The search ran over 9 crystals that contain lutetium, looking for an elastic constant C44 of 9.47 GPa within 2.00 GPa. Candidates were calculated one after another with SevenNet-0 in SevenNet.

Here is the mean nearest-neighbour distance for each candidate, as known from earlier calculations.

| candidate | mean nearest-neighbour distance (Å) |
|---|---|
| LuAl3O6 (R3) | 1.910 |
| LuScO3 (P-3m1) | 2.172 |
| LuYSn6 (P4/mmm) | 3.308 |
| LaLuO3 (P3m1) | 2.283 |
| La3LuO6 (R-3) | 2.286 |
| Lu2NbVO8 (I-4) | 1.905 |
| GdLuO3 (P3m1) | 2.261 |
| LuSc2AlO6 (P-6m2) | 2.020 |
| LuScPCl (R3m) | 2.649 |

The choice was guided by earlier results for crystals that contain lutetium, where those with a larger mean nearest-neighbour distance mostly had a lower elastic constant C44. We started with La3LuO6, which gave 38.71 GPa. With the result above the target, we chose LuScPCl, which had a larger mean nearest-neighbour distance at 2.649 Å, and got 30.85 GPa. That was too high, so the next crystal had a larger mean nearest-neighbour distance. It was LuYSn6, with 3.308 Å, and it gave 10.20 GPa. That matched 9.47 GPa, which made this the crystal we had been after.